Search over thickness of a film with (11-20) faces for a chosen mean nearest-neighbour distance of GaAlP2 (P3m1)

The question is which thickness of a film with (11-20) faces brings the mean nearest-neighbour distance of GaAlP2 (P3m1) to 2.3566 Å, within 0.0007 Å. Each run uses CHGNet 0.3.0 in the chgnet package. Runs can be made at 5.8, 7.7, 9.6 and 11.5 Å and at no other settings.

The search starts at 5.8 Å and gets 2.3418 Å. The first run sat at the edge of the settings and fell short. Only one side is left to try. 7.7 Å comes next and yields 2.3513 Å. Right direction, too short a step. The next run, at 9.6 Å, gives 2.3543 Å. Going further in the same direction, to 11.5 Å, gives 2.3563 Å. That is close enough to 2.3566 Å, within tolerance, so no further run is made.

Run log, in the order the calculations were made:

| thickness (Å) | mean nearest-neighbour distance (Å) |
|---|---|
| 5.8 | 2.3418 |
| 7.7 | 2.3513 |
| 9.6 | 2.3543 |
| 11.5 | 2.3563 |